The task was to find the biaxial strain in the (001) plane at which the mean nearest-neighbour distance of CsF (rock salt) reached 2.9491 Å, within 0.0020 Å. This was answered with calculations using PBEsol in GPAW. Runs were limited to 0, +1, +2 and +3 %, and the answer was sought among these settings only.

Starting at 0 %, the calculation returned 2.9806 Å. The first result, obtained at the end of the available range, was too high. Only one direction was left to search, and +1 % was tried next. It gave 2.9644 Å.

A linear estimate from the last two runs put the target at about +1.9 %, so we ran at +2 %, the closest setting available. It gave 2.9494 Å. That result was close enough to 2.9491 Å, so the search stopped after three runs.